This record addresses the following question: at which share of O replaced by Se does the maximum gap near the Fermi level of LiNbO2 (P6_3/mmc) reach 2.58 eV, within 0.04 eV? The answer is determined by calculations with DD-r2SCANH+SOC in the unnamed code. All calculations start from structures previously relaxed with HSE06. The search is restricted to the computed settings, namely 0, 2.78, 6.25 and 25 %.

At 25 %, the initial calculation yields 1.46 eV. A value that is too low at the outermost setting leaves only one direction open. This was the outcome of the first run, and the search continued with 2.78 %, which gave 2.45 eV.

Moving further in the same direction, the next run is made at 0 %. It gives 2.56 eV. This value lies within the tolerance of the target, and the search stops after three runs.